This section determines the pressure that brings the lattice parameter c of Ag2PdO2 (Immm) to 10.169 Å, to within 0.030 Å, using PET-OMat-S as implemented in UPET. Calculations are available only at the settings 0, 2, 4 and 8 GPa.

Starting at 0 GPa, the calculation produces 10.421 Å. At this stage the value was too high. It is known that pressure usually shortens the lattice parameters. The search therefore turned to 2 GPa, and the result was 10.164 Å. That result is within the tolerance, and the search is complete after two runs.